Target: a mean nearest-neighbour distance of 2.237 Å within 0.004 Å for ZrHfN2 (P4/nmm). Variable: biaxial strain in the (110) plane. Calculations: PET-MAD-S 1.6, UPET. Only the settings -3.6, -2.4, -1.2 and 0 % are available for calculation.

First run, at -2.4 %: 2.211 Å. The value is too low. Given that stretching a crystal usually moves its atoms apart, the appropriate next setting is -1.2 %. The run with -1.2 % gives 2.236 Å. The result lies within the tolerance around the target 2.237 Å. The search stops after two runs.